Among 13 films that contain nickel, a crystal with an ionisation energy of 3.78 eV within 0.20 eV is sought. The ionisation energy is obtained for one candidate after another from PBEsol calculations in VASP. The candidates and their mean nearest-neighbour distance, as obtained in earlier calculations, are listed in the table below.

```
candidate          crystal structure    film  mean nearest-neighbour distance (Å)
ScNiSb(110)             half-Heusler   8.5 Å                               2.5161
La2ZnNiO6(11-20)                 R-3   8.2 Å                               1.9675
TiNiO3(0001)                     R-3   9.0 Å                               1.8738
TiNiSi(110)             half-Heusler   3.9 Å                               2.2614
SrNiO2(001)                     Cmcm   7.4 Å                               2.0057
Rb2NiF6(110)                   Fm-3m  11.9 Å                               2.0337
Sc2Ni2SnTe(11-20)                R3m   4.3 Å                               2.4222
ZnNiAs2Te2(100)               Pmn2_1   4.3 Å                               2.3840
Cs2NiF6(110)                   Fm-3m   6.2 Å                               2.0596
LaNiBi(110)             half-Heusler   4.7 Å                               2.5135
LuNiSb(110)             half-Heusler   4.4 Å                               2.5100
NiWO4(001)                      P2/c   4.9 Å                               1.8236
Cs2NiO2(110)                  I4/mmm   6.2 Å                               2.1846
```

The selection relies on a trend seen in earlier results for films that contain nickel: those with a larger mean nearest-neighbour distance mostly have a lower ionisation energy. For Cs2NiF6(110), the first candidate, the calculated ionisation energy is 7.34 eV. With the result too high, a candidate with a larger mean nearest-neighbour distance is selected, namely ScNiSb(110) at 2.5161 Å. It yields 3.90 eV. This is the crystal in question, and no further candidates are examined.